This section searches 10 crystals that contain lutetium for a maximum zone-centre phonon frequency without LO shift of 198 cm⁻¹, with a tolerance of 20 cm⁻¹. Each candidate is calculated in turn with PBE using SIESTA.

The mean atomic mass of each candidate is already known and is listed below.

| candidate | structure | mean atomic mass (u) |
|---|---|---|
| LuYZnOs | F-43m | 130 |
| LuCuBrN | P3m1 | 83 |
| LuYCuOs | F-43m | 129 |
| LuZrHf2 | Pmm2 | 156 |
| LuHg | CsCl type | 188 |
| NaLuS2 | R-3m | 66 |
| LuScF6 | P-3m1 | 42 |
| LuYAu2Bi4 | P4mm | 187 |
| LuYMgOs | F-43m | 120 |
| NaLuO2 | R-3m | 57 |

Among crystals that contain lutetium, a higher mean atomic mass mostly goes with a smaller value of maximum zone-centre phonon frequency without LO shift, according to earlier results. The search makes use of this. The calculation for LuYAu2Bi4, taken first, yields 131 cm⁻¹. To raise the value, the next candidate is LuZrHf2, with a lower mean atomic mass of 156 u. Its result is 155 cm⁻¹. A straight line through the last two results places the target at a mean atomic mass of about 100 u. Of the remaining candidates, LuCuBrN comes closest with 83 u, and it gives 588 cm⁻¹. The result lies above the target. The search therefore moves to LuYCuOs, whose mean atomic mass is higher at 129 u, and obtains 184 cm⁻¹. This crystal fulfils the condition, which concludes the search.